## Search among crystals of two elements for a target effective electron mass

This report covers a search among 10 crystals of two elements for an effective electron mass of 0.178 mₑ within 0.030 mₑ. Each candidate is calculated separately with r2SCAN+D3(BJ)-ATM in the unnamed plane-wave code.

For each candidate, the minimum direct gap from earlier calculations is as follows.

| candidate | structure | minimum direct gap (eV) |
|---|---|---|
| KF | rock salt | 7.0 |
| GaS | P6_3/mmc | 2.3 |
| GaS | P6_3mc | 2.3 |
| MgCl2 | R-3m | 6.5 |
| AlCl3 | C2/m | 5.9 |
| InSe | P6_3/mmc | 0.9 |
| ZnO | wurtzite | 1.2 |
| CaCl2 | R-3m | 6.3 |
| ThO2 | fluorite | 5.0 |
| In2O3 | Pbca | 1.7 |

Among crystals of two elements, a larger minimum direct gap has mostly gone with a larger effective electron mass in earlier results, and the search uses this to choose the next candidate.

1. The search begins with AlCl3, for which the result is 1.011 mₑ.
2. The value exceeds the target. Next is ZnO, which has a smaller minimum direct gap (1.2 eV). Result: 0.192 mₑ.

The value agrees with 0.178 mₑ within tolerance, which identifies this crystal as the one being searched for.